Finding the strain along [1-100] under uniaxial stress that gives HgCdSe2 (P3m1) a chosen transverse strain

We want the strain along [1-100] under uniaxial stress that brings the transverse strain of HgCdSe2 (P3m1) to −0.39 %. A deviation of up to 0.05 % is accepted. The runs use PBE, in VASP 6.6.1. Only a fixed set of settings is allowed: -1.5, -0.75, +0.75 and +1.5 %.

At −1.5 %, the starting point, the value is 0.53 %. The result so far is too high. Physics gives a guide here: a crystal that is stretched in one direction usually shrinks across it. Following it, we choose −0.75 % and obtain 0.27 %.

Fit a straight line to the last two points. It meets the target at about +1.15 %. So the next run is at +1.5 %, the nearest setting, and gives −0.53 %. The results at −0.75 % and +1.5 % bracket the target. We try +0.75 %, which lies between them, and get −0.27 %. We stop here with no setting found. Between the neighbours +0.75 % and +1.5 %, the results straddle −0.39 %. Neither is within the tolerance. +0.75 % is nearest, giving −0.27 %. A straight line through both results hits the target at around +1.10 %.